Question: which of 12 crystals that contain indium has an elastic constant C44 of 12.65 GPa, within 2.00 GPa? The elastic constant C44 is calculated with SevenNet-l3i5 in SevenNet, one candidate at a time.

From earlier calculations, the candidates have the following formation energies:

\begin{tabular}{lrr}
\hline
candidate & structure & formation energy (eV/atom) \\
\hline
Al3InSb3As & R3m & -0.19 \\
Y2ScInN4 & I4/mmm & -1.23 \\
GaInAs2 & P-4m2 & -0.28 \\
Zn4AlInO7 & P6\_3/mmc & -1.76 \\
InCoAu & P6\_3/mmc & 0.14 \\
In2CO & R3m & -0.18 \\
In2SbP & P3m1 & -0.13 \\
In2AuSb3 & P-3m1 & -0.05 \\
InAs & wurtzite & -0.24 \\
In2SbAs & P3m1 & -0.16 \\
TaNb3In2Ge4Sb2 & I4mm & -0.16 \\
GaInBiAs & P3m1 & -0.03 \\
\hline
\end{tabular}

Earlier results for crystals that contain indium show that a higher formation energy mostly goes with a lower elastic constant C44, which guides the choice.

1. Starting with Y2ScInN4, the calculated elastic constant C44 is 98.40 GPa.
2. The result is too high. Next comes InCoAu, whose formation energy is higher (0.14 eV/atom). It gives 1.78 GPa.
3. A straight line through the two latest results reaches the target at a formation energy of about -0.01 eV/atom. Next is GaInBiAs, the closest left at -0.03 eV/atom, giving 12.41 GPa.

That matches the target of 12.65 GPa, so this is the crystal sought, found after three runs.